Question: which of 11 crystals that contain silicon has a maximum zone-centre phonon frequency without LO shift of 848.15 cm⁻¹, within 20.00 cm⁻¹? The maximum zone-centre phonon frequency without LO shift is calculated for one candidate at a time, with MACE-MPA-0 in MACE. The table below gives the volume per atom of the candidates as found in earlier calculations.

| candidate | structure | volume per atom (Å³) |
|---|---|---|
| Si2GeSnSe8 | P3 | 39.405 |
| ZnSiH2O4 | Pm | 7.805 |
| CoMoSi | P-62m | 12.374 |
| SiGe5N8 | I-4 | 11.431 |
| Ti8Si5Ge3 | Cm | 15.266 |
| SnSiO4 | I4_1md | 10.318 |
| Cu4SiGeSn2O12 | R3 | 10.451 |
| HfSi5C6 | Pm | 11.449 |
| NbSiC2 | R3m | 12.740 |
| Hf2MoSi6 | I4/mmm | 14.909 |
| Si4SnC5 | I-4 | 11.521 |

For crystals that contain silicon, earlier results link a larger volume per atom with a lower maximum zone-centre phonon frequency without LO shift in most cases. Candidates are picked with this in mind.

First candidate: Cu4SiGeSn2O12, with a maximum zone-centre phonon frequency without LO shift of 648.11 cm⁻¹. To bring the value up, ZnSiH2O4 is chosen (volume per atom 7.805 Å³, smaller). Result: 2713.05 cm⁻¹. Drawing a straight line through the two latest points gives a volume per atom of roughly 10.195 Å³. SnSiO4, with 10.318 Å³, is nearest and yields 840.55 cm⁻¹. Close enough to 848.15 cm⁻¹, so this crystal is the answer. Stopped after three runs.